At which biaxial strain in the (100) plane does the volume per atom of NiCu4 (C2/m) reach 11.149 Å³, within 0.010 Å³? We answer this with a series of PET-MAD-S 1.6 calculations in UPET. Because the runs could be performed only at -1, -0.5, 0, +0.5 and +1 %, the search for the wanted value is restricted to these settings.

A first calculation at 0 % gives 11.204 Å³. The value so far was too high. Because stretching a crystal usually gives it more volume, the next run used -0.5 %, which gave 11.142 Å³. The value is therefore acceptable, and the search concludes after two runs in total. Between the calculated points, a value of exactly 11.149 Å³ would correspond to about -0.444 %.